To identify, among 14 crystals of three elements, a crystal with a maximum zone-centre phonon frequency without LO shift of 149 cm⁻¹ to within 30 cm⁻¹, PET-OMAD-S calculations in UPET are carried out for one candidate after another.

For each candidate, the mean atomic mass is available beforehand, as shown below.

| candidate | structure | mean atomic mass (u) |
|---|---|---|
| LiInSi | half-Heusler | 50 |
| Ti3PtSi4 | Pm | 56 |
| TaSiAs | P4/nmm | 95 |
| NbGeO4 | I-4m2 | 38 |
| Al3Cu2Ir | P4/mmm | 67 |
| Cu2AgPt | R-3m | 108 |
| TaNbN2 | Pmm2 | 75 |
| Mg4HfN4 | P-43m | 37 |
| LiAl2Pt | Heusler | 64 |
| MgHg2Se3 | Immm | 110 |
| Y3GaN4 | P-4m2 | 49 |
| IrMoO5 | Amm2 | 53 |
| CdPbSe2 | P-4m2 | 119 |
| W3MoO12 | R-3 | 52 |

Among crystals of three elements, a higher mean atomic mass has generally gone together with a lower maximum zone-centre phonon frequency without LO shift in earlier results. The search makes use of this.

1. We begin with TaNbN2, which gives 569 cm⁻¹.
2. To lower the result, a candidate with a higher mean atomic mass is needed, and CdPbSe2 (119 u) is calculated next, giving 161 cm⁻¹.

As the value lies within the tolerance of the target, this crystal is the one sought, found after two runs.